# Search over biaxial strain in the (001) plane for the target density of NiAs2 (Pnnm)

This search looks for the biaxial strain in the (001) plane at which the density of NiAs2 (Pnnm) comes to 6.75 g/cm³, within 0.01 g/cm³, using PBE in VASP 6.6.1. For this question, the workflow performs runs at 0, +0.8, +1.6 and +2.4 % and at no intermediate setting.

A first run at 0 % returns 6.91 g/cm³. The current result is too high, and stretching a crystal usually lowers its density. The next run therefore uses +1.6 % and yields 6.79 g/cm³. A straight line through the last two runs reaches the target at about +2.13 %. The nearest available setting is +2.4 %, which gives 6.75 g/cm³. That is within the tolerance, which ends the search after three runs.